### Searching among films that contain tellurium for a crystal with a given maximum atomic spin moment

I want to find, among 14 films that contain tellurium, one with a maximum atomic spin moment of 3.96 μB within 0.10 μB. Each candidate is calculated separately with PBEsol in GPAW 26.7.0.

Here is the density of states near the Fermi level of each candidate as known from earlier calculations.

<table>
<tr><th>candidate</th><th>crystal structure</th><th>film</th><th>DOS within 0.2 eV of the Fermi level (states/eV per atom)</th></tr>
<tr><td>RbMnTe2(100)</td><td>I-4m2</td><td>6.5 Å</td><td>0.4</td></tr>
<tr><td>VCuTeO(100)</td><td>P4/nmm</td><td>5.4 Å</td><td>0.5</td></tr>
<tr><td>CrCdTe2(010)</td><td>R3m</td><td>6.7 Å</td><td>0.4</td></tr>
<tr><td>CrPtTe2(11-20)</td><td>P-3m1</td><td>8.4 Å</td><td>0.7</td></tr>
<tr><td>CrAgTeSe(11-20)</td><td>R3m</td><td>8.6 Å</td><td>0.4</td></tr>
<tr><td>V2Te2S(11-20)</td><td>P-6m2</td><td>7.5 Å</td><td>0.5</td></tr>
<tr><td>CrFeTeSe(11-20)</td><td>P3m1</td><td>5.8 Å</td><td>0.7</td></tr>
<tr><td>MnCoTeC(100)</td><td>Pmn2_1</td><td>4.4 Å</td><td>0.8</td></tr>
<tr><td>FeTe2(010)</td><td>Pnnm</td><td>6.2 Å</td><td>1.3</td></tr>
<tr><td>MnNiTe2(11-20)</td><td>R-3m</td><td>7.6 Å</td><td>0.7</td></tr>
<tr><td>MnTe2(001)</td><td>Pa-3</td><td>6.3 Å</td><td>0.6</td></tr>
<tr><td>CrTe(10-10)</td><td>–</td><td>10 Å, Te at the surface</td><td>0.6</td></tr>
<tr><td>Tl2NiSnTe4(100)</td><td>I-42m</td><td>4.2 Å</td><td>0.9</td></tr>
<tr><td>NiSnTe2(001)</td><td>–</td><td>13 Å, Ni at the surface</td><td>0.8</td></tr>
</table>

In earlier results for films that contain tellurium, the maximum atomic spin moment is mostly smaller when the density of states near the Fermi level is higher. This tells me which candidate to try.

First I calculate CrFeTeSe(11-20): 2.69 μB.

The value is too low, so the next candidate is RbMnTe2(100), with a lower density of states near the Fermi level of 0.4 states/eV per atom. It yields 4.03 μB.

This is the crystal I was looking for, found after two runs.